## Ba2TiSnO6 (P4/mmm): reaching a target strain normal to the plane by varying the biaxial strain in the (110) plane

Which biaxial strain in the (110) plane gives Ba2TiSnO6 (P4/mmm) a strain normal to the plane of -0.309 %? A result within 0.060 % counts as a hit. Runs are made with PBE in VASP. Only a fixed set of settings is available. These are -1, -0.5, +0.5 and +1 %.

A first run at -0.5 % gives 0.291 %. So far the result is too high. Since a crystal that is stretched in a plane usually gets thinner across it, we move to +0.5 %. The result is -0.285 %. This result matches -0.309 % within the tolerance. So the search is complete.